Which of 13 crystals that contain germanium has a mean nearest-neighbour distance of 2.862 Å, within 0.040 Å? The mean nearest-neighbour distance is calculated with PET-MAD-S 1.6 in UPET 0.3.1, one candidate at a time.

The table lists the known mean atomic mass of every candidate.

<table>
<tr><th>candidate</th><th>structure</th><th>mean atomic mass (u)</th></tr>
<tr><td>Si6GeC</td><td>P3m1</td><td>32</td></tr>
<tr><td>Si2GeSb4</td><td>P2_1/m</td><td>88</td></tr>
<tr><td>Si7Ge</td><td>Pm</td><td>34</td></tr>
<tr><td>K2Hg3Ge2S8</td><td>C2</td><td>72</td></tr>
<tr><td>Ti3GeO8</td><td>P3m1</td><td>29</td></tr>
<tr><td>VMoGe4</td><td>Cmmm</td><td>73</td></tr>
<tr><td>ZnAg2GeH8</td><td>P3m1</td><td>30</td></tr>
<tr><td>Ti2WMoSi4Ge4</td><td>C2</td><td>65</td></tr>
<tr><td>Ge7Sn3</td><td>Cm</td><td>86</td></tr>
<tr><td>GePb</td><td>zinc blende</td><td>140</td></tr>
<tr><td>GePb3S4</td><td>P4/mmm</td><td>103</td></tr>
<tr><td>Cs2GeCl6</td><td>Fm-3m</td><td>61</td></tr>
<tr><td>Zn2GeSnN4</td><td>Pc</td><td>47</td></tr>
</table>

The search is guided by a trend seen in earlier results for crystals that contain germanium: where the mean atomic mass is higher, the mean nearest-neighbour distance is mostly larger as well.

The first candidate is Si7Ge, with a mean nearest-neighbour distance of 2.360 Å. The value is too low. With a higher mean atomic mass of 73 u, VMoGe4 is next and gives 2.656 Å. A straight line through the two latest results gives about 100 u for the mean atomic mass. The nearest candidate left, GePb3S4 at 103 u, gives 2.838 Å. This is the crystal that was looked for, and the search stops here.